We searched for the strain along [0001] under uniaxial stress that brings the c-axis lattice thermal conductivity at 300 K of ZnO (wurtzite) to 51.9 W/(m K) within 0.2 W/(m K), using PBEsol in VASP. We can run at -2, -1, 0, +1 and +2 % and at no other setting.

At 0 %, the starting value is 52.2 W/(m K). This exceeds the target, but a single run cannot show the direction. At −1 %, the second run yields 51.4 W/(m K). Between the neighbouring settings −1 % and 0 % the result passes 51.9 W/(m K), but neither lies within tolerance. The best available is 0 %, giving 52.2 W/(m K). A linear estimate places the target at about −0.4 %.